## Finding among crystals of four elements a crystal with a target Debye temperature

We searched among 12 crystals of four elements for one with a Debye temperature of 171.76 K, within 4.00 K, calculating the Debye temperature of one candidate at a time with Stillinger-Weber in LAMMPS 22 Jul 2025. The mean nearest-neighbour distance of each candidate was already known from earlier calculations and is listed below.

| candidate | structure | mean nearest-neighbour distance (Å) |
|---|---|---|
| ZnCdHgTe3 | P1 | 2.700 |
| Hg6Te3Se2S | P3m1 | 2.652 |
| Zn4CdSe4S | R3m | 2.442 |
| Cd4TeSeS2 | P3m1 | 2.574 |
| Zn8Te5Se2S | Pm | 2.504 |
| Cd4TeSe2S | P-42m | 2.605 |
| Zn5CdHg2Se8 | Pm | 2.481 |
| Zn5Hg3SeS7 | P3m1 | 2.387 |
| ZnCd5Se4S2 | R3 | 2.498 |
| Cd3Hg3Te4Se2 | P3m1 | 2.714 |
| Zn3HgTe2Se2 | Pm | 2.536 |
| Zn6TeSe3S2 | P3m1 | 2.431 |

Among crystals of four elements, earlier results showed that the Debye temperature was mostly lower where the mean nearest-neighbour distance was larger. The search followed this trend.

The search started with Zn8Te5Se2S. Its Debye temperature was 268.19 K. Since the last result was too high, a candidate with a larger mean nearest-neighbour distance was taken. For Cd3Hg3Te4Se2 (2.714 Å), 174.24 K was obtained. This crystal fell within the tolerance, so the search was complete after two runs.